For Ba3B2As4 (P2_12_12_1), the pressure is adjusted until the minimum direct gap comes to 0.7 eV, within 0.1 eV. The minimum direct gap is calculated with PBEsol in the unnamed code. Runs are available only at 0, 2, 4, 6 and 8 GPa.

The search starts at 0 GPa. The result is 1.4 eV. The starting setting was the most extreme one available. Its value exceeded the target. Settings on the far side do not exist, so the search moved the other way. With 4 GPa, the value is 1.0 eV. The value moved toward the target but fell short. So the next run goes further, to 8 GPa. It gives 0.4 eV. From a straight line through the last two runs, the target lies at about 6.0 GPa. At 6 GPa, the nearest setting, the result is 0.7 eV. This is within the tolerance of the target, so the search stops.